At which pressure does the mean nearest-neighbour distance of Ba2TaBiO6 (P4/mmm) come to 2.225 Å, within 0.003 Å? This is found out here by a series of calculations with LDA, carried out in VASP. Runs are restricted to a fixed set of settings, namely 0, 4, 8 and 16 GPa.

To begin with, a calculation is made at 0 GPa. It gives 2.235 Å. The result obtained so far is too high. This can be corrected by using the fact that pressure usually brings the atoms closer together. On that basis 4 GPa is chosen, giving 2.219 Å. For the target of 2.225 Å, the two neighbouring settings 0 GPa and 4 GPa bracket the value, but each misses it by more than the tolerance. The closest result is therefore taken: 2.219 Å, obtained with 4 GPa. A linear estimate places the target at about 2.5 GPa.